Searching crystals that contain bismuth for a target effective electron mass

In this example we had 11 crystals that contain bismuth and wanted to find one with an effective electron mass of 0.79 mₑ, within 0.01 mₑ. We calculated the effective electron mass with PBE+D3(BJ) in VASP, one candidate at a time.

We began by looking up the band gap of each candidate, which earlier calculations had already provided. These values are collected here.

| candidate | structure | band gap (eV) |
|---|---|---|
| BiSbBr2O2 | Imma | 1.64 |
| Bi4Sb4TeSe6S5 | Pm | 0.34 |
| BiSbTeSeS | P2/m | 0.59 |
| Bi2Sb2Se3S3 | R3m | 0.32 |
| YBiSe2S | R3m | 1.20 |
| PbBi4Te7 | P-3m1 | 0.34 |
| BiIO | P4/nmm | 1.60 |
| LiBiCl4 | C2/m | 2.84 |
| BiSbTeSe2 | R-3m | 0.31 |
| BiSb3S6 | Cm | 0.32 |
| Bi2S3 | R-3m | 0.57 |

Among crystals that contain bismuth, a larger band gap had mostly gone together with a larger effective electron mass in earlier results. This pattern helped us decide which candidate to try.

The first candidate was Bi4Sb4TeSe6S5, and its effective electron mass came out as 0.25 mₑ.

The last value was too low, so we looked for a larger band gap. With 2.84 eV, LiBiCl4 fit, and it gave 0.78 mₑ.

That was close enough, and we had found the crystal we were after.